# Formation energy among crystals that contain hafnium

Out of 12 crystals that contain hafnium, which one has a formation energy of −3.15 eV/atom (within 0.10 eV/atom)? To find out, we calculated the formation energy for the candidates one after the other, using PBEsol in Quantum ESPRESSO 7.5.

We already have the mean atomic mass for all candidates. It is given in the following table.

| candidate | structure | mean atomic mass (u) |
|---|---|---|
| Ba2HfTiO6 | P4mm | 59.70 |
| HfTaC2 | P4/nmm | 95.87 |
| Zr2HfNb2N5 | Cm | 61.68 |
| ZrHfTiNbSi4 | Pm | 65.35 |
| ZrHfGe2O6 | R3m | 51.10 |
| ZrHf3O8 | P1 | 62.89 |
| HfMo4N5 | C2/m | 63.23 |
| ZrHfSiO6 | P1 | 43.75 |
| HfGe2Sn | P-4m2 | 110.61 |
| Ba3HfNb2O9 | P4/mmm | 61.35 |
| BaHfN2 | P4/nmm | 85.96 |
| Hf2SiN4 | spinel | 63.01 |

Previous results for crystals that contain hafnium suggest that the mean atomic mass and the formation energy tend to rise together: a higher mean atomic mass mostly means a higher formation energy. We let this guide our choice.

For Hf2SiN4, our first candidate, we get a formation energy of −1.40 eV/atom. The result is too high. ZrHfSiO6, with a mean atomic mass of 43.75 u, is a candidate with a lower mean atomic mass, and it gives −3.11 eV/atom. So this is the crystal we were looking for.